**Selection of a candidate from crystals that contain magnesium on the basis of density**

This section describes a search among 9 crystals that contain magnesium for a density of 2.30 g/cm³ (tolerance 0.20 g/cm³). Candidates were calculated sequentially with PBEsol in GPAW 26.7.0.

The mean atomic mass of each candidate is already known and is listed below.

```
candidate  structure  mean atomic mass (u)
MgAl            R-3m                    26
LuMgZn2      Heusler                    83
MgZrAs2         R-3m                    66
MgCd2S3         P3m1                    58
LaYMgOs        F-43m                   111
Mg6TeSe5        P31m                    56
MgTe          P6_3mc                    76
Mg2ZnSe2S     Cmc2_1                    51
MgCd2Se3        P3m1                    81
```

For crystals that contain magnesium, earlier calculations indicate that the density is mostly higher where the mean atomic mass is higher. This relation informed the order in which candidates were examined.

Starting with Mg6TeSe5, the calculated density is 3.40 g/cm³. Being above the target, this result points to a lower mean atomic mass. Mg2ZnSe2S, with 51 u, was therefore calculated next and gives 3.56 g/cm³. The result for Mg2ZnSe2S moved away from the target, contrary to the rule of thumb, so the mean atomic mass is evidently not the only factor. As the result exceeds the target, we turned to MgAl, whose mean atomic mass is lower (26 u). The calculated value is 2.23 g/cm³. Its value matches the target of 2.30 g/cm³ within the tolerance, so this is the crystal being looked for.